For AlB3N4 (Pmm2), the pressure is sought at which the volume per atom equals 9.90 Å³ within a tolerance of 0.05 Å³. The calculations use PBE+D3(BJ) in Quantum ESPRESSO 7.5. At settings other than 0, 1, 2, 3 and 4 GPa, no runs could be done.

The first run, at 4 GPa, gives 9.40 Å³.

It is known that pressure lowers the volume per atom. With the current value too low, the search therefore moves to 2 GPa, where the result is 9.77 Å³.

Drawing a straight line through the two most recent results gives an estimate of about 1.3 GPa. At the nearest available setting, 1 GPa, the value is 10.01 Å³.

Of the two neighbouring settings 1 GPa and 2 GPa, whose results bracket the target of 9.90 Å³, neither lies within the tolerance. The best available value is 10.01 Å³, obtained at 1 GPa. A linear interpolation places the target at about 1.5 GPa.